The thickness of a film with (10-10) faces at which Ru (hcp) reaches a target density of states near the Fermi level

The question here is which thickness of a film with (10-10) faces sets the density of states near the Fermi level of Ru (hcp) to 1.373 states/eV per atom, within 0.020 states/eV per atom, and we answer it with PBE calculations in Quantum ESPRESSO 7.5. Calculations are possible at 4.7, 9.4, 14.1 and 18.8 Å and at no intermediate or further settings.

A first calculation at 18.8 Å gives 1.104 states/eV per atom.

A first result below the target at the outermost setting leaves only one direction open. The search therefore turns to 9.4 Å and finds 1.385 states/eV per atom.

The value falls within the tolerance, and the search concludes here.